GaAlAs2 (P-4m2): biaxial strain in the (110) plane required for a target volume per atom

Calculations with PET-MAD-S 1.6 in UPET 0.3.1 determine at which biaxial strain in the (110) plane the volume per atom of GaAlAs2 (P-4m2) reaches 23.18 Å³ within 0.04 Å³. The accessible settings are limited to -1.2, 0, +1.2 and +2.4 %.

Starting at 0 %, the result is 22.88 Å³. The result is too low. It is known that stretching a crystal usually gives it more volume, which points to +1.2 %. The run at +1.2 % gives 23.16 Å³. This lies within tolerance, so the search stops after two runs.